## Finding which of the crystals that contain phosphorus reach a wanted effective electron mass

The aim is to find which of 9 crystals that contain phosphorus has an effective electron mass of 1.73 mₑ, within 0.02 mₑ. The effective electron mass is calculated for one candidate at a time, with PBE in CP2K. The crystal structures had been relaxed with PBEsol before these calculations.

The band gap of each candidate is known from earlier calculations. The following table lists these values.

```
candidate	structure	band gap (eV)
BaPTe3	P2_1/c	1.0
Ga2InAs2P	I-4m2	0.4
AgPS2	R-3	1.5
AlIn2SbP2	Imm2	0.3
CdGeP2	I-42d	0.9
K8ZnHgAs2P2	Pm	0.9
Al2GaInP4	P3m1	1.2
AlGaInP3	Imm2	1.5
Al3InP4	P-43m	1.8
```

Earlier results for crystals that contain phosphorus point to a relation between band gap and effective electron mass. A larger band gap mostly comes with a larger effective electron mass. The search is guided by this relation.

Beginning with Al2GaInP4, the calculated effective electron mass is 0.16 mₑ. Being below the target, this calls for a candidate with a larger band gap. AgPS2, at 1.5 eV, gives 1.72 mₑ. With this result, the target of 1.73 mₑ is met within the tolerance. The crystal sought has thus been found.